Using PBEsol in Quantum ESPRESSO, calculate the electronic permittivity of 9 crystals with the cubic perovskite structure one by one until one comes to 4.58 within 0.10. Structures were relaxed beforehand with PBE.

The candidates and their band gaps, known from earlier runs:

\begin{tabular}{lr}
\hline
candidate & band gap (eV) \\
\hline
CsCaCl3 & 5.149 \\
BaZrO3 & 3.082 \\
BaTiO3 & 1.711 \\
PbZrO3 & 2.266 \\
SrZrO3 & 3.243 \\
SrTiO3 & 1.782 \\
CsCaBr3 & 4.215 \\
CaZrO3 & 3.241 \\
SrSnO3 & 0.875 \\
\hline
\end{tabular}

Earlier results for crystals with the cubic perovskite structure show that those with a larger band gap mostly have a lower electronic permittivity. Used this to choose the next candidate.

1. Started with CsCaBr3. Its electronic permittivity comes out at 3.02.
2. That is below the target. Moved to a smaller band gap with CaZrO3, at 3.241 eV. Result: 4.70.
3. The last two results, joined by a straight line, meet the target at a band gap of about 3.311 eV. Of the remaining crystals, SrZrO3 (3.243 eV) is closest. It gives 4.64.

This crystal meets the target of 4.58. Search ended after three runs.